For ZrPtSe4 (P2/c), which biaxial strain in the (100) plane gives a band gap of 0.42 eV, within 0.01 eV? Each run is an r2SCAN calculation in VASP. The atomic positions and cells were relaxed with PBE+D3(BJ) before this step. Runs can be made only at -1, -0.5, 0, +0.5 and +1 %. Settings in between cannot be run.

At +0.5 %, the first run gives 0.47 eV. A second run is needed to find the direction, since the value is too high. At -0.5 % it gives 0.56 eV. From the last two runs, a straight line puts the target at about +1.06 %. At +1 % the value is 0.42 eV. This lies within the tolerance. The search ends.

The table lists all runs described above, in the order they were made.

| strain (%) | band gap (eV) |
|---|---|
| 0.5 | 0.47 |
| -0.5 | 0.56 |
| 1 | 0.42 |